Among 11 crystals of three elements, one with a refractive index of 1.61, within 0.04, is sought. Calculations with PBEsol in VASP 6.6.1 are run one candidate at a time. The crystal structures were relaxed beforehand with another method, PBE. Earlier calculations give the band gap of each candidate. The table lists these values.

| candidate | band gap (eV) |
|---|---|
| ZrGeO4 (Pc) | 3.4 |
| RbMgF3 (cubic perovskite) | 6.7 |
| BaSr3F8 (Pm-3m) | 6.3 |
| K2NaCl3 (P-3m1) | 4.8 |
| Na3TaSe4 (I-43m) | 1.6 |
| K2SiF6 (Fm-3m) | 7.1 |
| ScInN2 (R-3m) | 1.8 |
| Rb2ZrCl6 (Fm-3m) | 3.6 |
| CsCdF3 (cubic perovskite) | 3.1 |
| SrCa2F6 (I4/mmm) | 6.7 |
| SrPbCl4 (R-3m) | 4.0 |

We choose candidates using a trend in earlier results for crystals of three elements. In these, the refractive index is mostly lower when the band gap is larger. BaSr3F8 is the first candidate. It gives 1.51. Since the value is too low, we move to a smaller band gap. The candidate is K2NaCl3 (4.8 eV), which gives 1.55. A straight line through the last two results puts the target at a band gap of about 2.5 eV. Of the candidates left, CsCdF3 comes nearest, with 3.1 eV. It gives 1.63. The value fits the target within the tolerance. The search ends after three runs.